The goal is a mean nearest-neighbour distance of 1.585 Å, within 0.003 Å, for SiGeO4 (Fmmm), and the setting we vary is the pressure. All runs use rigid-ion Morse in LAMMPS. Only the settings 0, 4, 8, 12 and 16 GPa are available for runs, so the search is limited to these.

The first run, at 0 GPa, gives 1.644 Å. Our current value is too high. Physics points the way here: pressure usually brings the atoms closer together. Following that, we moved to 8 GPa and obtained 1.612 Å. Fitting a straight line through the two most recent results gives about 14.8 GPa, and the nearest setting, 16 GPa, yields 1.587 Å. That is close enough to the target of 1.585 Å, and no further runs are needed.

Below, each run mentioned in the text appears once, in the same order as it was made.

```
pressure (GPa)  mean nearest-neighbour distance (Å)
0                                             1.644
8                                             1.612
16                                            1.587
```